The question is at which pressure the density of Ba2TaAlSe6 (P4/mmm) reaches 6.098 g/cm³, within 0.010 g/cm³. We answer it with PBE calculations in VASP 6.6.1. Keep in mind that the calculations are available at 0, 1, 2 and 3 GPa and at no other settings.

Starting at 3 GPa, we obtain 6.185 g/cm³.

At this point the result is too high. It is known that pressure raises the density. Following that, the next run uses 2 GPa, and the value there is 6.094 g/cm³. This falls inside the tolerance, so no further runs are needed. In total the search took two runs.